Which biaxial strain in the (001) plane gives Cs2Pb2Br3Cl3 (P-4m2) the band gap we want

Goal: find the biaxial strain in the (001) plane at which the band gap of Cs2Pb2Br3Cl3 (P-4m2) is 1.74 eV, give or take 0.01 eV. The calculations are done with PBEsol in CP2K 2026.2. The structures used here come from an earlier relaxation with PBE. Only a fixed set of settings is available for runs, namely 0, +1, +2 and +3 %.

Starting at 0 %, we get 1.70 eV.
With the first run at one end of the range and its value too low, the remaining choices all lie on one side. Running +1 % gives 1.73 eV.
This is close enough to the target of 1.74 eV, which ends the search after two runs.